Calculations with SevenNet-0 in SevenNet 0.13.0 were used to determine at which pressure the lattice parameter a of Zn2CdSe2S (P3m1) came to 4.0884 Å, within 0.0020 Å. Runs were possible at 0, 0.5, 1 and 1.5 GPa and at no intermediate or further settings.

At 0 GPa, the first run gave 4.1003 Å. Because pressure usually shortens the lattice parameters, and the value obtained so far was too high, the appropriate next setting was 1 GPa. It gave 4.0760 Å. A straight line through the last two runs reached the target at about 0.49 GPa. The nearest available setting was 0.5 GPa, which gave 4.0879 Å. The result lay within the tolerance of the target, so the search for 4.0884 Å was complete after three runs.